# Maximum zone-centre phonon frequency without LO shift of GaInP2 (P3m1) as a function of biaxial strain in the (0001) plane

The maximum zone-centre phonon frequency without LO shift of GaInP2 (P3m1) depends on the biaxial strain in the (0001) plane. The setting at which it reaches 343.07 cm⁻¹, within 1.00 cm⁻¹, is located here by calculations with PET-MAD-S 1.6 in UPET. It should be understood that results can be obtained solely at -2.4, -1.2, 0, +1.2 and +2.4 %.

The first run, at +1.2 %, gives 347.73 cm⁻¹. The result lies above the target. To establish which way to move, a second run is made at 0 %, yielding 352.42 cm⁻¹. Drawing a straight line through the two most recent results, one expects the target at roughly +2.4 %. At +2.4 %, the nearest setting to this, the value is 343.38 cm⁻¹. This value lies within the tolerance, so no further runs are needed.